## Searching crystals of space group R3m for a wanted maximum zone-centre phonon frequency without LO shift

The question is which of 8 crystals of space group R3m has a maximum zone-centre phonon frequency without LO shift of 278.8 cm⁻¹, within 20.0 cm⁻¹. It is answered by calculating the maximum zone-centre phonon frequency without LO shift of the candidates one by one, with PBE+D3(BJ) in CP2K 2026.2.

For each candidate, the mean nearest-neighbour distance has been calculated before. The values are as follows.

```
candidate,mean nearest-neighbour distance (Å)
GaInBiP,2.514
GaAlN2,1.907
Al2AsP,2.387
GaInP2,2.413
Sb2TeSe2,2.923
In2AsP,2.586
Ga2AsP,2.390
Ag2HN,1.658
```

For crystals of space group R3m, the mean nearest-neighbour distance and the maximum zone-centre phonon frequency without LO shift have mostly moved in opposite directions in earlier results: a larger mean nearest-neighbour distance went with a lower maximum zone-centre phonon frequency without LO shift. The next candidate is chosen on this basis. First, GaInP2 is calculated, and a value of 354.2 cm⁻¹ is found. The value is too high. The next candidate is therefore In2AsP, whose mean nearest-neighbour distance of 2.586 Å is larger, and 303.1 cm⁻¹ is found for it. A larger mean nearest-neighbour distance should bring the value down, so Sb2TeSe2 is chosen, with 2.923 Å. Its result is 191.2 cm⁻¹. Here a search is seen to end without a result. The guiding rule and the values obtained so far suggest that the wanted mean nearest-neighbour distance lies between 2.586 Å and 2.923 Å. However, no remaining candidate has a mean nearest-neighbour distance in this window, so no further run is made. The closest value, 303.1 cm⁻¹, belongs to In2AsP.